The question: which of 11 crystals of three elements has an elastic constant C44 of 19.0 GPa, within 4.0 GPa? We calculate the elastic constant C44 with GFN1-xTB in tblite 0.8.0, one candidate at a time. Here is the mean nearest-neighbour distance for each candidate, taken from earlier calculations.

| candidate | structure | mean nearest-neighbour distance (Å) |
|---|---|---|
| Si4GeC5 | P3m1 | 1.942 |
| Si5CN8 | I-4 | 1.674 |
| CdAg6Cl8 | Fm-3m | 2.649 |
| Si6GeSn3 | R3m | 2.455 |
| Si6SnPb | P-42m | 2.482 |
| Cu2ICl | R-3m | 2.697 |
| Ga3InAs4 | P3m1 | 2.486 |
| Cu5AuCl6 | R3 | 2.400 |
| Si7GeSn2 | R3m | 2.438 |
| Al7As6P | R3 | 2.395 |
| Ag2ICl | R-3m | 2.901 |

Earlier results for crystals of three elements show that those with a larger mean nearest-neighbour distance mostly have a lower elastic constant C44. We use this to guide the choice. Our first calculation, for Al7As6P, gives 25.7 GPa. Above the target, so we choose Si6GeSn3, whose mean nearest-neighbour distance of 2.455 Å is larger, and obtain 24.1 GPa. That is too high, so next we take a crystal with a larger mean nearest-neighbour distance: Ga3InAs4, whose mean nearest-neighbour distance is 2.486 Å. It gives 19.5 GPa. That does it: Ga3InAs4 gives 19.5 GPa, within tolerance, after three runs.